**Finding the strain along [001] under uniaxial stress that gives CoNiPt2Si4 (Pm) a target volume per atom**

We run VASP with PBEsol at several values of the strain along [001] under uniaxial stress until the volume per atom of CoNiPt2Si4 (Pm) lies within 0.006 Å³ of 13.056 Å³. Runs are possible only at -3, -2, -1 and 0 %, and the search therefore stays within this set.

We begin with a run at 0 %. It gives 13.180 Å³. So far the value is too high. We know that stretching a crystal usually gives it more volume. The next run therefore uses −1 % and returns 13.135 Å³. A straight line through the last two runs reaches the target at about −2.8 %. The nearest available setting is −3 %, and it gives 13.052 Å³. That meets the tolerance, so no further run is needed.

The following table records each run in the sequence in which it takes place.

```
strain (%)  volume per atom (Å³)
0                         13.180
−1                        13.135
−3                        13.052
```